### Adjusting biaxial strain in the (0001) plane in WS2 (P6_3/mmc) until the density matches the target

Question for this entry: at which biaxial strain in the (0001) plane does the density of WS2 (P6_3/mmc) come to 7.767 g/cm³ (within 0.030 g/cm³)? I answer it with LDA runs in SIESTA 5.4.2. For this, I am restricted to runs at -2.4, -1.2, 0, +1.2 and +2.4 %.

The first run, at 0 %, gives 8.069 g/cm³. So far the result is too high. I know that stretching a crystal usually lowers its density, so the next setting to try was +1.2 %. It gave 7.917 g/cm³. By a straight line through the last two results, the target lies at about +2.4 %. I ran the nearest setting, +2.4 %, and got 7.776 g/cm³. Close enough to 7.767 g/cm³. Search done.